We require the biaxial strain in the (010) plane that brings the volume per atom of TiTaSi2 (Cmmm) to 14.848 Å³ (tolerance 0.020 Å³). Runs were made with UPET at the PET-OMAD-S level. For this study, calculations are possible at -0.8, 0, +0.8 and +1.6 % and at no other setting.

The initial run was made at +1.6 % and gave 15.201 Å³. The value so far is too high. Since stretching a crystal usually gives it more volume, the next setting is +0.8 %, on the side this indicates. It gives 15.095 Å³. The last two runs, joined by a straight line, point to about −1.06 %. The run at −0.8 %, the nearest available, gives 14.846 Å³. The value falls within tolerance, which concludes the search after three runs.

The table below lists each run in turn, from first to last.

```
strain (%)  volume per atom (Å³)
1.6                       15.201
0.8                       15.095
−0.8                      14.846
```